The change in volume per atom of W3MoO12 (I4mm) should come to -3.7 %, within 0.2 %. I search over the pressure, with HSE06 in VASP. Only 3, 6, 9 and 12 GPa can be computed, so I stay with those.

First run, at 12 GPa: -6.2 %. Since the first run sat at an extreme setting and gave too low a value, only one direction is left to search. The next run used 6 GPa. It gave -3.6 %. That is within the tolerance, so I stop here. An interpolation between runs puts -3.7 % at about 6.23 GPa.